The task is to find which of 11 crystals of space group P3m1 has a density of states near the Fermi level of 0.639 states/eV per atom, within 0.020 states/eV per atom. The density of states near the Fermi level is calculated for one candidate at a time, with rev-vdW-DF2 in Quantum ESPRESSO 7.5. For all candidates, the mean atomic mass is known in advance. The values follow.

| candidate | mean atomic mass (u) |
|---|---|
| TiTaTe2Se2 | 106.99 |
| Hf2TeSe2S | 112.43 |
| TaMoTeSe3 | 106.90 |
| Hf2Ge2SnC | 105.49 |
| WSeS | 98.29 |
| B2PN | 16.65 |
| AlB3Sb2N2 | 41.37 |
| InGe2SbO5 | 51.31 |
| Al2In2AsN3 | 50.07 |
| HfNbTe3S | 114.38 |
| Cu2SnPbSe5 | 94.21 |

Earlier results for crystals of space group P3m1 show a trend. Those with a higher mean atomic mass mostly have a higher density of states near the Fermi level. This guides the choice. The rule applies only to crystals of space group P3m1.

1. A first calculation for AlB3Sb2N2 gives 0.224 states/eV per atom.
2. The result is too low. Next comes HfNbTe3S, with a higher mean atomic mass of 114.38 u. Its value is 0.626 states/eV per atom.

This is the crystal sought. The search is complete.